Calculations with r2SCAN, carried out in VASP, are used to find the share of Sn replaced by Pb at which Si3Ge2Sn3C4 (Cm) has a lattice parameter c of 6.688 Å, to within 0.020 Å. At settings other than 0, 33.3, 66.7 and 100 %, no runs could be done.

The first run, at 66.7 %, gives 6.590 Å. Being too low, the result calls for a change of setting whose direction is not yet known. The run at 33.3 % gives 6.384 Å. The result moved away from the target. A run on the other side, at 100 %, yields 6.688 Å. This result is close enough to the target of 6.688 Å, so the search stops here, after three runs in total.